The search covers 9 films with (001) faces that contain oxygen and looks for a maximum atomic spin moment of 2.362 μB within 0.070 μB. Each candidate is calculated in turn with r2SCAN in the unnamed plane-wave code.

Earlier calculations give the mean nearest-neighbour distance of each candidate:

| candidate | crystal structure | film | mean nearest-neighbour distance (Å) |
|---|---|---|---|
| Mg4VO5(001) | I4/m | 4.2 Å | 2.085 |
| NbNiO4(001) | P2/c | 7.5 Å | 1.862 |
| Sr2CrO4(001) | I4/mmm | 18.8 Å | 2.095 |
| Sr2FeO3(001) | Immm | 12.4 Å | 2.171 |
| CuWO4(001) | P2/c | 7.5 Å | 1.813 |
| Sr2VO4(001) | I4/mmm | 18.8 Å | 2.107 |
| Nb2Cu3O8(001) | P-1 | 17.3 Å | 1.889 |
| Zn2CuAs2O8(001) | P-1 | 6.3 Å | 1.743 |
| Ba2CuP2O8(001) | C2/m | 19.8 Å | 1.735 |

The choice is guided by earlier results for films with (001) faces that contain oxygen: a larger mean nearest-neighbour distance there mostly comes with a larger maximum atomic spin moment. First, Sr2FeO3(001) is calculated. Its maximum atomic spin moment is 3.455 μB. Too high. A candidate with a smaller mean nearest-neighbour distance is next, Nb2Cu3O8(001) (1.889 Å), which gives 0.682 μB. The last two results give a linear estimate of about 2.060 Å for the mean nearest-neighbour distance, so Mg4VO5(001), at 2.085 Å, is next. It gives 2.384 μB. This is the crystal being looked for. The search ends after three runs.